We looked for the pressure at which the volume per atom of Si5GeN8 (I-4) comes to 9.75 Å³, give or take 0.02 Å³. All runs were done with MACE-MPA-0 in MACE 0.3.16. Keep in mind that results exist only at 0, 4, 8 and 12 GPa.

At 12 GPa, the first result is 9.60 Å³.

So far the result is too low. We know that pressure lowers the volume per atom, so the search moves to 8 GPa. That run gives 9.74 Å³. This is close enough to the target of 9.75 Å³, and the search ends after two runs.